We look for the biaxial strain in the (001) plane that brings the band gap of TiSi2O6 (C2) to 4.358 eV, with a tolerance of 0.004 eV. The calculations use PBEsol as implemented in CP2K. We can run calculations at -2.4, -1.6, -0.8 and 0 %, and at no other settings.

We start at 0 %, which gives 4.303 eV. Next came −0.8 %, which gave 4.327 eV. It was chosen because the first run, made at the outermost setting, had produced a value that was too low, leaving only the settings on one side. From a linear estimate based on the last two runs, the target lies at about −1.83 %. Running at −1.6 %, the nearest available setting, yields 4.359 eV. Since this lies within the tolerance, no further runs are needed.